Which of 12 crystals that contain aluminium reaches a density of 4.5 g/cm³, within 0.1 g/cm³? Each candidate is calculated in turn with PBE in ABINIT. For all candidates, the mean atomic mass is known in advance:

```
candidate,mean atomic mass (u)
ScAlGaN3 (Imm2),30.6
AlGa5P6 (P3m1),46.8
Al3W (I4/mmm),66.2
Sc2AlGaO6 (R3),28.3
Sr2TaAlO6 (Fm-3m),47.9
CaAl2In2 (Imm2),64.7
AlIn3N4 (P3m1),53.4
ScAlGaBP4 (Pm),34.5
YAl3N4 (Pm-3m),28.2
AlSb (R-3m),74.4
VAlO4 (I-4m2),23.7
AlTlO2 (Fd-3m),65.8
```

In crystals that contain aluminium, as earlier results show, the density mostly rises with the mean atomic mass, being higher where the mean atomic mass is higher, and the choice follows this.

The calculation for Sr2TaAlO6, taken first, yields 6.6 g/cm³.

Since the result is too high, VAlO4 is taken next, with its lower mean atomic mass of 23.7 u. It gives 3.8 g/cm³.

The last two results, joined by a straight line, point to a mean atomic mass of about 29.8 u. Of the remaining crystals, ScAlGaN3, with 30.6 u, is closest and gives 5.1 g/cm³.

A linear estimate from the last two results places the target near a mean atomic mass of 27.4 u. The closest remaining candidate is YAl3N4 (28.2 u), which gives 4.4 g/cm³.

The crystal sought is thus found, its value meeting the target of 4.5 g/cm³ within the tolerance.